# Tuning the surface energy of AsP (R3m) by thickness of a film with (11-20) faces

We run VASP 6.6.1 with PBEsol at several values of the thickness of a film with (11-20) faces until the surface energy of AsP (R3m) lies within 0.01 J/m² of 0.80 J/m². Runs are possible only at 5.4, 10.9, 16.3 and 21.8 Å, and the search therefore stays within this set.

We start at 10.9 Å and obtain 0.71 J/m². Too low. A single run gives no direction, so we add a run at 16.3 Å, which yields 0.76 J/m². The value moves toward the target but falls short, so we go further, to 21.8 Å, and obtain 0.80 J/m². The value falls within the tolerance. We stop the search.